At which pressure does the density of Nb5CN4 (R-3m) reach 8.42 g/cm³, within 0.01 g/cm³? Calculations with PBEsol in Quantum ESPRESSO 7.5 answer this. We are restricted to the settings 0, 3, 6 and 9 GPa, since these are the only ones for which calculations can be run.

We begin at 9 GPa and obtain 8.56 g/cm³.

The value so far is too high. Since pressure raises the density, the next setting lies on the side that corrects this, and it is 3 GPa. It gives 8.41 g/cm³. With this result inside the tolerance, the search is complete. It took two runs.